**The band gap of crystals that contain oxygen: looking for a match**

The task is to find, among 11 crystals that contain oxygen, one whose band gap equals 2.160 eV to within 0.200 eV. Candidates are calculated one after another with r2SCAN+D3(BJ), using GPAW. The atomic positions and cell shapes come from a prior relaxation at the PBE level.

As a guide, the following table gives the mean atomic mass of each crystal, already known.

| candidate | structure | mean atomic mass (u) |
|---|---|---|
| Si2GeO6 | C2 | 24.98 |
| SiO2 | P3_121 | 20.03 |
| GaInP6O18 | P1 | 25.32 |
| SiO2 | R32 | 20.03 |
| In2CdO4 | spinel | 58.01 |
| SnSiO4 | Cmmm | 35.13 |
| GaPO4 | P3_121 | 27.45 |
| LaCuO2 | R-3m | 58.61 |
| LiLaSn2O6 | Fm-3m | 47.93 |
| MgZnO2 | R3m | 30.42 |
| AgBiO2 | Pmc2_1 | 87.21 |

Earlier results for crystals that contain oxygen show that those with a higher mean atomic mass mostly have a smaller band gap, and this guides the choice among the candidates.

For Si2GeO6, the first crystal examined, the result is 5.291 eV. Since the value is too high, the next candidate should have a higher mean atomic mass. In2CdO4, with 58.01 u, gives 1.382 eV. The target should lie near a mean atomic mass of 51.44 u, by a straight line through the last two results. LiLaSn2O6 has 47.93 u, the nearest value left. The calculation gives 2.207 eV. The result identifies this crystal as the one sought, which concludes the search.